Among 13 crystals that contain titanium, we look for one with a density of states near the Fermi level of 0.834 states/eV per atom within 0.030 states/eV per atom, calculating the density of states near the Fermi level with PBE in VASP for one candidate at a time. We use crystal structures that were relaxed beforehand with PBEsol.

The mean atomic mass of each candidate is already known and appears in the following table.

| candidate | mean atomic mass (u) |
|---|---|
| HfTi2CN2 (Imm2) | 52 |
| TiVIn3Cu3 (P4mm) | 79 |
| Ti2InCu (I4/mmm) | 69 |
| Ti3AlN4 (P3m1) | 28 |
| ZrTi4N5 (Immm) | 35 |
| NaTiIN (R3m) | 53 |
| Ti4NiRh5 (P4/mmm) | 76 |
| NaLaTiNbO6 (F-43m) | 40 |
| Sr2TiMoO6 (I4/m) | 42 |
| Ti2Mo5 (C2/m) | 82 |
| TiIrSi2 (Pmn2_1) | 74 |
| Ti5C2N3 (R-3m) | 31 |
| TiWO4 (Imm2) | 49 |

For crystals that contain titanium, earlier results link a higher mean atomic mass to a mostly higher density of states near the Fermi level, and the search relies on this link.

The search starts at Ti5C2N3, whose density of states near the Fermi level is 0.289 states/eV per atom. We continue with TiIrSi2, whose mean atomic mass is higher at 74 u, because the last result is too low. This yields 0.517 states/eV per atom. Since the result is too low, the next candidate has a higher mean atomic mass. We choose Ti2Mo5 (82 u) and obtain 0.837 states/eV per atom. This crystal meets the target of 0.834 states/eV per atom, and the search stops.